**Finding the biaxial strain in the (0001) plane at which GaGe2SbTe5 (P3m1) attains a chosen mean nearest-neighbour distance**

Using rev-vdW-DF2 in Quantum ESPRESSO 7.5, I searched for the biaxial strain in the (0001) plane at which the calculated mean nearest-neighbour distance of GaGe2SbTe5 (P3m1) equals 2.932 Å to within 0.001 Å. Calculations can be carried out only at the following settings: -0.5, 0, +0.5 and +1 %.

I started the search at 0 %, which gave 2.927 Å.

It is known that stretching a crystal usually moves its atoms apart. As my value so far was too low, I moved to +0.5 %, where the calculation gave 2.932 Å. This is close enough to 2.932 Å to fall within the tolerance, so no further runs were needed.